### A search over pressure for a given density in Ga2TeSe (P3m1)

The question is at which pressure the density of Ga2TeSe (P3m1) reaches 5.6 g/cm³, to within 0.1 g/cm³. We answer it by calculation with PBE+D3(BJ) in GPAW 26.7.0. The calculations are limited to a fixed set of settings, namely 0, 2, 4 and 6 GPa, and no values in between are available.

Starting at 0 GPa, we find 5.3 g/cm³. The value so far is too low. Since pressure raises the density, the next setting should lie on the side this indicates, and so we take 4 GPa, which gives 5.8 g/cm³. From a linear estimate based on the last two runs, the target should lie near 2.4 GPa. The run at 2 GPa, as close as the settings allow, gives 5.6 g/cm³. This result is within the tolerance, so the search is finished.